Biaxial strain in the (0001) plane and the mean nearest-neighbour distance of AlAs (wurtzite)

At which biaxial strain in the (0001) plane does the mean nearest-neighbour distance of AlAs (wurtzite) reach 2.4593 Å, within 0.0020 Å? We answer this with MACE-MPA-0+D3(BJ) calculations in MACE 0.3.16. Runs are restricted to -3, -1.5, 0, +1.5 and +3 %, and no other settings can be requested.

At -1.5 %, the calculation gives 2.4388 Å.

The current result is too low, and stretching a crystal usually moves its atoms apart. The search therefore moves to 0 % and obtains 2.4579 Å.

This matches the target of 2.4593 Å within tolerance. The search stops after two runs.